The aim is to find the pressure at which the volume per atom of TiC (rock salt) equals 9.663 Å³ to within 0.010 Å³. I use GFN1-xTB calculations carried out with tblite. For this question I was limited to 0, 2, 4 and 8 GPa.

At 0 GPa, the first calculation yields 9.798 Å³. At this point my result was too high. It is known that pressure lowers the volume per atom, so the next setting I chose was 4 GPa, and it yielded 9.659 Å³. This matches the target of 9.663 Å³ within the tolerance, so I stopped the search after two runs.